The question is which of 13 crystals of space group R3m that contain selenium has a band gap of 0.728 eV, within 0.050 eV. The band gap is calculated with PBE in Quantum ESPRESSO, for one candidate at a time. The table below lists the formation energy of each candidate. These values come from earlier calculations.

| candidate | formation energy (eV/atom) |
|---|---|
| Cd5Hg3Se4S4 | -0.4488 |
| Zn2Pb3Se2S3 | -0.4719 |
| Hg4Te2SeS | -0.1287 |
| ZnHg4Se5 | -0.2789 |
| ZnHg3Te3Se | -0.2340 |
| Zn4Te3Se | -0.5010 |
| Zn3CdSe4 | -0.6838 |
| Mg4CdSe5 | -1.1214 |
| ZnCd4TeSe4 | -0.5687 |
| Hg3Pb5Se4S4 | -0.3031 |
| Rb4MoSeS3 | -0.8642 |
| Cd7Se2S5 | -0.6300 |
| Zn3Cd2SeS4 | -0.7155 |

Earlier results for crystals of space group R3m that contain selenium show that those with a higher formation energy mostly have a smaller band gap. This guides the choice.

The search begins with Cd5Hg3Se4S4, which gives 0.000 eV.

This falls short of the target. The next crystal, Zn3Cd2SeS4, has a lower formation energy of -0.7155 eV/atom. Its result is 1.190 eV.

By a linear estimate, the target needs a formation energy of about -0.6120 eV/atom. Among the remaining crystals, Cd7Se2S5 is closest (-0.6300 eV/atom). It gives 0.542 eV.

A straight line through the last two results puts the target at a formation energy of about -0.6545 eV/atom. Of the candidates left, Zn3CdSe4 comes nearest, at -0.6838 eV/atom. It gives 0.723 eV.

So this crystal meets the target of 0.728 eV. The search stops.